At which biaxial strain in its plane does the film height of InS (single layer) reach 5.08 Å, within 0.01 Å? This is answered by calculations with PBEsol+D3 in SIESTA 5.4.2. We can perform runs at 0, +1.5, +3 and +6 %, but at no other settings.

Starting at 0 %, the result is 5.20 Å.

The value obtained at the extreme setting used first is too high. This leaves only the settings on one side to be examined, beginning with +3 %, for which the calculation gives 5.08 Å. The deviation from the target is now within the tolerance. The search therefore ends after two runs.